We searched for the biaxial strain in the (001) plane that brings the density of Ti2Ta3NbC6 (Pm) to 10.02 g/cm³ within 0.02 g/cm³, using SevenNet-l3i5 in SevenNet. The calculations are limited to 0, +0.75, +1.5 and +2.25 %.

First result: 10.07 g/cm³, at +0.75 %. +1.5 % is run next, because the value is too high and stretching a crystal usually lowers its density. It gives 9.99 g/cm³. No setting meets the target. +0.75 % and +1.5 % are neighbouring settings whose results bracket 10.02 g/cm³, but neither is within tolerance. The closest is +1.5 %, with 9.99 g/cm³, and a straight line between the two reaches the target at about +1.22 %.